We searched 13 crystals of space group R-3m that contain carbon for one with a mean nearest-neighbour distance of 2.208 Å, to within 0.030 Å. Candidates were calculated one after the other with LDA in VASP. The following table gives the known mean atomic mass of each candidate.

| candidate | mean atomic mass (u) |
|---|---|
| Zr2CO | 53 |
| Hf5CN4 | 96 |
| Ta5CN4 | 97 |
| CdCN2 | 38 |
| B4C | 11 |
| Ti5CN4 | 31 |
| ScVC2 | 30 |
| Nb5CN4 | 53 |
| HfWC2 | 97 |
| Zr2CN | 52 |
| Hf3V2CN4 | 71 |
| V5CN4 | 32 |
| Ru2BC | 56 |

For crystals of space group R-3m that contain carbon, earlier results indicate that the mean nearest-neighbour distance is mostly larger where the mean atomic mass is higher. The choice of candidates follows this trend. For the first candidate, Nb5CN4, the calculation yields a mean nearest-neighbour distance of 2.175 Å. The result falls short of the target, which points to a crystal with a higher mean atomic mass. For Ru2BC, with 56 u, the value is 2.141 Å. For Ru2BC, the value moved away from the target instead of toward it. Clearly the mean atomic mass is not the only factor, but the search goes on. Since the result is too low, we moved to a higher mean atomic mass and calculated Hf5CN4 (96 u), obtaining 2.236 Å. This crystal is the one we were looking for, and the search ends here.